## Setting the in-plane stress of Ba3Sc2HfO9 (P-3m1) by varying the biaxial strain in the (0001) plane

At which biaxial strain in the (0001) plane does the in-plane stress of Ba3Sc2HfO9 (P-3m1) reach −2.46 GPa, within 0.20 GPa? Calculations with PBEsol in VASP answer this. Runs can only be done at -1, -0.5, +0.5 and +1 %. Nothing in between is available.

Starting at +1 %, the calculation returns 2.26 GPa. So far the result is too high. It is known that more stretching needs more tensile stress. This points to +0.5 % as the next setting, and it gives 1.14 GPa. The linear estimate from the last two runs puts the target near −1.11 %. We run at −1 %, the closest setting, and obtain −2.35 GPa. This lies within the tolerance, and the search ends.